For Ti3Sn (Cu3Au type), we want to find the biaxial strain in the (001) plane at which the in-plane stress comes to −0.316 GPa, within 0.060 GPa. We answer this with calculations using BEEF-vdW in VASP 6.6.1. It helps to know from the start that runs are possible only at -1.6, -0.8, +0.8 and +1.6 % and at no setting in between.

Our first calculation is at −1.6 %, and the result is −0.834 GPa.

The value so far is too low. We know that more stretching needs more tensile stress, so the next setting should lie on the side this points to. We try −0.8 %, which gives −0.356 GPa.

Because this is within the tolerance, the search is finished after two runs.